For CaMoO4 (I4_1/a), which biaxial strain in the (001) plane brings the strain normal to the plane to -0.9 %, within 0.2 %? Each trial is a PBEsol calculation in VASP 6.6.1. The available settings are -2, -1, +1 and +2 %. There are no runs at any other setting.

Starting point: +2 %, which gives -1.5 %.

We know that a crystal that is stretched in a plane usually gets thinner across it. With the current value too low, that points to +1 %, and the run there gives -0.8 %.

That meets the target of -0.9 % within the tolerance, which ends the search.